Among 11 crystals of space group P4/mmm, the aim was to find one whose longitudinal speed of sound is 6.056 km/s, give or take 0.060 km/s. Each candidate was calculated in turn with PET-OMat-S, using UPET 0.3.1. The table below gives the mean nearest-neighbour distance for each candidate, taken from earlier calculations.

| candidate | mean nearest-neighbour distance (Å) |
|---|---|
| Mg3SnTe2S2 | 2.763 |
| Fe3Co2Pt | 2.494 |
| Ca3FeCu2O6 | 2.089 |
| BaFe2PbO6 | 2.141 |
| Ba2TaFeO6 | 2.169 |
| NiAgRu2 | 2.616 |
| NiCu2Ag | 2.627 |
| AlCo6Mo | 2.517 |
| NiCu2Pt | 2.599 |
| NbIn2Ni9 | 2.595 |
| KLaSn2S6 | 2.721 |

Among crystals of space group P4/mmm, a larger mean nearest-neighbour distance usually goes with a lower longitudinal speed of sound, at least in earlier results. That steered which candidates I picked.

The first candidate was Ca3FeCu2O6, with a longitudinal speed of sound of 6.455 km/s. With the result too high, I turned to Ba2TaFeO6, which has a larger mean nearest-neighbour distance (2.169 Å), and obtained 6.034 km/s. This crystal fits the target, so no further candidates needed checking.